In this exercise we look for the strain along [110] under uniaxial stress at which KNbO3 (P4mm) has a volume per atom of 12.818 Å³, within 0.006 Å³. The calculations are done with PET-OMAD-S in UPET. In this exercise the calculations can be carried out only at the settings -2.25, -1.5, -0.75 and 0 %, so the answer must be chosen from among these values.

Starting at 0 %, we find 12.834 Å³. At this stage the value is too high. It is known that stretching a crystal usually gives it more volume, and so the setting −0.75 % should bring the value closer to the target. The run gives 12.805 Å³. No available setting meets the tolerance. The target of 12.818 Å³ lies between the results for the neighbouring settings −0.75 % and 0 %, but both miss it by too much. Of the two, −0.75 % comes closest, giving 12.805 Å³, and a straight-line interpolation between them places the target at about −0.41 %.